The aim here is to find the pressure at which Zn4TeSe2S (Pmm2) attains a band gap of 0.96 eV, to within 0.01 eV. The band gap is computed with PBEsol in VASP. Calculations are available only at the following settings: 0, 1, 2 and 4 GPa.

The first run, at 0 GPa, gives 0.91 eV.

Starting from an end setting, the search obtained a value below the target, so only settings on the opposite side remain under consideration. Of these, 1 GPa is taken next and gives 0.96 eV.

This meets the target of 0.96 eV within the tolerance, which concludes the search after two runs.